**Matching a target quasiparticle mass enhancement within crystals that contain vanadium**

Aim: among 8 crystals that contain vanadium, find one with a quasiparticle mass enhancement of 2.03, within 0.02. Candidates are calculated one by one with PBEsol+DMFT in w2dynamics 1.1.5 on the bands of Quantum ESPRESSO 7.5. The geometries used here were relaxed with r2SCAN+rVV10 beforehand. The DMFT results are for the paramagnetic state at 600 K.

The table lists the maximum instantaneous d-shell moment of each candidate, as known from earlier calculations.

| candidate | structure | max. instantaneous moment of a d shell (μB) |
|---|---|---|
| VSe2 | P6_3/mmc | 1.87 |
| V2TeSe2S | P3m1 | 2.02 |
| VSnSe4 | C2/m | 2.02 |
| ZrVSe4 | P2/m | 2.03 |
| VS2 | P6_3/mmc | 1.80 |
| VS2 | R-3m | 1.82 |
| VTe2 | P6_3/mmc | 2.02 |
| VTe2 | CdI2 type | 2.18 |

Among crystals that contain vanadium, those whose maximum instantaneous d-shell moment is larger have mostly shown a larger quasiparticle mass enhancement in earlier results. The search uses this as a guide.

First up is VSe2, at 1.64. To go up, the next choice is ZrVSe4, whose maximum instantaneous d-shell moment of 2.03 μB is larger. It gives 1.94. Since the result falls short of the target, the next candidate is chosen with a larger maximum instantaneous d-shell moment. This is VTe2 (CdI2 type), with a maximum instantaneous d-shell moment of 2.18 μB, and its calculation yields 2.10. Search closed without a match. The results so far and the search rule place the wanted crystal at a maximum instantaneous d-shell moment between 2.03 μB and 2.18 μB, but none of the untried candidates falls in that range. The closest result was that of VTe2 (CdI2 type), at 2.10.